# Search over strain along a shortest lattice vector under uniaxial stress for a target electron affinity of WMoS4 (single layer)

Which strain along a shortest lattice vector under uniaxial stress gives WMoS4 (single layer) an electron affinity of 4.021 eV, within 0.007 eV? Runs with PBEsol in GPAW 26.7.0 settle it. Runs can be done only at -1.5, -0.75, 0, +0.75 and +1.5 %.

At 0 %, the first result is 4.054 eV. That is too high, and one run does not show which way to go, so a second run follows at +0.75 %: 4.095 eV. The linear estimate from the last two runs is about -0.60 %, so the next run is at -0.75 %, the closest available setting: 4.018 eV. That meets the target 4.021 eV within the tolerance. Search complete after three runs.